## Searching among crystals that contain magnesium for a target minimum direct gap

Out of 8 crystals that contain magnesium, I looked for one with a minimum direct gap of 1.692 eV, within 0.100 eV. Each candidate was calculated in turn using LDA in CP2K 2026.2. Before these calculations, the structures were relaxed using a different method, r2SCAN. The mean atomic mass was already available for all the candidates and is listed below.

```
candidate  structure  mean atomic mass (u)
Mg2Sb2O7        C2/m                  36.7
MgZnO2      I4_1/amd                  30.4
Mg5Se2S3          Cm                  37.6
MgHgTe2          R3m                 120.0
MgCd3O4         Amm2                  53.2
Mg2ZnO3        P-6m2                  27.0
Mg2SnO4         Pbam                  33.0
MgCdO2        P4/nmm                  42.2
```

Earlier results for crystals that contain magnesium show that those with a higher mean atomic mass mostly have a smaller minimum direct gap, and this was used to guide the choice of candidates.

I began with Mg2SnO4, which gives 2.800 eV.

The value is above the target, so the next candidate has a higher mean atomic mass. This is MgCd3O4 (53.2 u), which gives 0.221 eV.

A linear estimate based on the last two results suggests a mean atomic mass of about 41.7 u. Of the remaining crystals, MgCdO2 (42.2 u) lies nearest to this, and its result is 1.433 eV.

The last two results give a linear estimate of about 39.8 u for the mean atomic mass. Among those left, Mg5Se2S3 comes nearest at 37.6 u, and its result is 2.534 eV.

The closest result obtained was 1.433 eV, for MgCdO2. According to the trend in the results and the guiding rule, a mean atomic mass between 37.6 u and 42.2 u would be needed, but no candidate left to try had a value in that range, and so the search was brought to an end at this point.